# Control of the elastic constant C11 of Ga2AsP (P-4m2) by way of the biaxial strain in the (001) plane

The task is to determine the biaxial strain in the (001) plane that brings the elastic constant C11 of Ga2AsP (P-4m2) to 150 GPa ± 1 GPa, by calculations with PBEsol in Quantum ESPRESSO. Calculations are available only at -3, -2, -1 and 0 %.

Run one is made at -3 % and gives 172 GPa. A value too high at the extreme setting leaves settings on one side only. Of these, -1 % comes next. Its result is 157 GPa.

A linear estimate from the last two results puts the target near -0.1 %. The closest setting available, 0 %, gives 150 GPa. The target was 150 GPa. This result is within the tolerance, so no further run is needed.